Which of these 12 crystals that contain phosphorus has a Young's modulus of 39.53 GPa, to within 6.00 GPa? To find out, we calculate the Young's modulus for one candidate at a time, using MACE-MPA-0 in MACE 0.3.16. For each candidate, the volume per atom is already known from earlier calculations. The table that follows lists them.

| candidate | structure | volume per atom (Å³) |
|---|---|---|
| YPbPO | P4/mmm | 20.4 |
| HfTiNb4Mn2P4 | Pm | 14.7 |
| Si3P2N2 | Pm | 14.0 |
| InB3P4 | P-43m | 14.8 |
| Al5GaP3N3 | Cm | 15.1 |
| Li3Ag3AsP | P3m1 | 17.2 |
| B12SbP | R3m | 9.8 |
| ScNiP | half-Heusler | 15.0 |
| In3SbP2 | P3m1 | 29.6 |
| Cd2GeSnAsP3 | Pm | 25.9 |
| MgIn2SbP | P6_3mc | 26.9 |
| In5AsP3N | R3m | 24.9 |

Earlier calculations on crystals that contain phosphorus show a trend that guides our choice: crystals of this kind with a larger volume per atom mostly have a lower Young's modulus.

Our first choice is Li3Ag3AsP, and the calculation gives 48.11 GPa.

The result is above the target. Moving to a larger volume per atom leads to YPbPO, whose volume per atom is 20.4 Å³. The calculation gives 102.04 GPa.

The result for YPbPO does not follow the rule of thumb and moves away from the target. So we should not rely on the volume per atom alone. The search continues. To bring the value down, a crystal with a larger volume per atom is needed. Cd2GeSnAsP3, with a volume per atom of 25.9 Å³, gives 39.76 GPa.

This lies close enough to 39.53 GPa, so the search ends with this crystal after three runs.